For Sc6InN7 (Immm), the aim was to find the pressure at which the lattice parameter a reaches 3.161 Å, to within 0.002 Å. The calculations were made with LDA in VASP 6.6.1. The calculations can only be carried out at 0, 3, 6, 9 and 12 GPa, so the answer is limited to these settings.

The calculation at 3 GPa, the first of the series, gave 3.149 Å. With the result too low, I relied on the fact that pressure usually shortens the lattice parameters. That points towards 0 GPa, which gave 3.162 Å. As this is within the tolerance, no further runs were needed. The search took two runs in total. Interpolating between the runs, exactly 3.161 Å would be reached at about 0.23 GPa.